# Searching crystals that contain antimony for a target density

For 12 crystals that contain antimony, the question is which one has a density of 4.38 g/cm³, give or take 0.10 g/cm³. The density of each candidate is calculated in turn with r2SCAN+D3(BJ) in VASP. Known values of mean atomic mass for all candidates are listed here.

| candidate | mean atomic mass (u) |
|---|---|
| Bi3SbTe3SeS2 (Cm) | 127 |
| BiSb3S6 (Cm) | 77 |
| BiSb3Te6 (Pm) | 134 |
| Al2SbP (P4/mmm) | 52 |
| SbP5 (Cm) | 46 |
| Bi2Sb2Te3Se3 (C2/m) | 128 |
| ScBiSb2Te6 (R3m) | 126 |
| B2SbAs (P-4m2) | 55 |
| AuSbP2Se6 (C2) | 85 |
| In4Sb3P (P-43m) | 107 |
| BiSbS4 (P1) | 76 |
| Sb2Te3 (Immm) | 125 |

Among crystals that contain antimony, a higher mean atomic mass has mostly gone with a higher density in earlier results, and the search uses this as a guide. Starting with BiSb3S6, the calculation gives 4.98 g/cm³. Too high. The search turns to B2SbAs, whose mean atomic mass of 55 u is lower, and finds 5.78 g/cm³. Contrary to the rule of thumb, B2SbAs took the value further from the target. Clearly mean atomic mass does not decide everything, and the search continues. With the result too high, SbP5 follows, having a lower mean atomic mass of 46 u. It gives 3.57 g/cm³. A straight line through the last two results puts the target at a mean atomic mass of about 49 u. Of the remaining candidates, Al2SbP comes nearest (52 u), and it gives 4.37 g/cm³. That makes it the crystal sought, and the search stops after four runs.